## The strain along [0001] under uniaxial stress required for a chosen mean nearest-neighbour distance in K4SeS (R-3m)

Target: a mean nearest-neighbour distance of 3.2221 Å for K4SeS (R-3m), give or take 0.0020 Å. The setting to find is the strain along [0001] under uniaxial stress. Calculations are done with PBEsol in VASP. The available settings are -1.6, -0.8, 0, +0.8 and +1.6 %. There are no runs at any other setting.

We start at 0 %. That gives 3.2037 Å.

Current value: too low. The physics says that stretching a crystal usually moves its atoms apart, so the next setting is +1.6 %, and it yields 3.2209 Å. That meets the target of 3.2221 Å within the tolerance, which ends the search.